For GaAl3As4 (Cm), the shear strain between [001] and [010] is to be found at which the band gap equals 0.859 eV to within 0.008 eV. The question is answered by calculations with LDA, using VASP 6.6.1. No settings other than 0, +1.5, +3 and +4.5 % were considered in the calculations.

The value obtained in the first run, at 0 %, is 1.015 eV. The extreme setting used first gave too high a value. Consequently, only the settings on one side were left to be tried, and the run with +3 % followed, yielding 0.914 eV. By a linear estimate from the last two runs, the target lies at about +4.6 %. The run is made at the nearest available setting, +4.5 %, and gives 0.856 eV. This value lies within the tolerance, so the search was concluded after three runs.